**Matching a required Debye temperature within crystals that contain boron**

Objective: identify which of 9 crystals that contain boron has a Debye temperature of 591.96 K, within 20.00 K. The Debye temperature is calculated with PET-MAD-S 1.6 in UPET, one candidate at a time.

The candidates and their known mean atomic mass values are as follows.

```json
[
  {"candidate": "InBAsP", "structure": "P3m1", "mean atomic mass (u)": 57.9},
  {"candidate": "AlB3Sb2P2", "structure": "Amm2", "mean atomic mass (u)": 45.6},
  {"candidate": "SrHfB2C2", "structure": "P-3m1", "mean atomic mass (u)": 52.0},
  {"candidate": "Al3B2Sb3As2", "structure": "R3m", "mean atomic mass (u)": 61.8},
  {"candidate": "Sc2InBN4", "structure": "P2/m", "mean atomic mass (u)": 33.9},
  {"candidate": "ZrTaB2", "structure": "R-3m", "mean atomic mass (u)": 73.4},
  {"candidate": "YB2", "structure": "P6/mmm", "mean atomic mass (u)": 36.8},
  {"candidate": "Zr3NbB8", "structure": "P6/mmm", "mean atomic mass (u)": 37.8},
  {"candidate": "InB5N6", "structure": "Cm", "mean atomic mass (u)": 21.1}
]
```

The choice of candidate follows a trend seen in earlier results for crystals that contain boron. There, a higher mean atomic mass mostly comes with a lower Debye temperature.

Starting with Zr3NbB8, the calculated Debye temperature is 834.86 K. Since the value exceeds the target, InBAsP is chosen next for its higher mean atomic mass of 57.9 u. Result: 382.86 K. Joining the last two results by a straight line gives a mean atomic mass of roughly 48.6 u for the target. The closest candidate left is AlB3Sb2P2, with 45.6 u. It gives 518.35 K. Search closed without a match. The results so far and the search rule place the wanted crystal at a mean atomic mass between 37.8 u and 45.6 u. None of the untried candidates falls in that interval. Closest result: AlB3Sb2P2, at 518.35 K.